Using VASP 6.6.1 with r2SCAN, we calculate the band gap of 10 crystals of four elements, one at a time, until one reaches 2.40 eV within 0.20 eV. We used structures previously relaxed at the PBEsol level.

The table below gives the known mean atomic mass of every candidate.

```
candidate   structure  mean atomic mass (u)
ScAlInN3         C2/m                 38.13
La2ScAlO6         R-3                 44.58
Hf2TiC2O       I4/mmm                 74.14
RuSnPb2O6      P4/mmm                 73.02
Zr2HfTiO8        R-3m                 44.73
NbV2WO8          Imm2                 42.22
ZrSnPb2O6        P4mm                 72.03
Cd4SnTe4Se        R3m                115.77
LuYAl2O6          R32                 41.38
Al3Ga2As4P      I-4m2                 55.11
```

We are guided by a trend from earlier results for crystals of four elements: a higher mean atomic mass mostly comes with a smaller band gap.

We start with NbV2WO8, which gives 0.00 eV. The value is too low, and ScAlInN3, having a lower mean atomic mass of 38.13 u, is therefore examined. It gives 2.32 eV. With this result the crystal meets the target of 2.40 eV, and we stop after two runs.